## WMo3TeS7 (P3m1): reaching a target in-plane stress by varying the biaxial strain in the (0001) plane

Target: an in-plane stress of -3.4 GPa for WMo3TeS7 (P3m1), within 0.4 GPa. The biaxial strain in the (0001) plane is varied. Runs use GFN1-xTB in tblite. Runs are available only at -2, -1, +1 and +2 %.

At -1 %, the first run gives -2.1 GPa. The value so far is too high. Since more stretching needs more tensile stress, the next setting is -2 %. It gives -4.3 GPa. No available setting hits -3.4 GPa. Between -2 % and -1 % the result crosses the target, but both ends fall outside the tolerance. Nearest: -2 %, -4.3 GPa. Straight-line estimate: about -1.6 %.